The task: find the biaxial strain in the (0001) plane that gives Si2C3 (R3m) a band gap of 0.77 eV, within 0.01 eV. We calculate with PBE in CP2K 2026.2. Before these calculations we relax all structures with PBEsol. Our data set gives results at 0, +0.5, +1 and +1.5 % only.

We begin with +0.5 %. This gives 0.61 eV. We fall short of the target. A second run at +1 % shows the direction. It gives 0.70 eV. The linear estimate from the last two runs is about +1.39 %. The nearest setting we can use is +1.5 %. The result is 0.77 eV. We are within the tolerance now, and the search stops after three runs.